We looked for the pressure that brings the maximum atomic spin moment of FeCuP (P-62m) to 1.907 μB, with a tolerance of 0.009 μB, using vdW-DF in SIESTA 5.4.2. The structures we used were relaxed beforehand with a different method, PBE. The runs were limited to 0, 2, 4 and 6 GPa, so no other settings were available to us.

We started at 0 GPa and got 2.029 μB.

The value from the first run, at the extreme setting, was too high. With only one direction left to go, we moved on to 4 GPa. This run gave 1.913 μB.

That is within the tolerance, so the search stops here.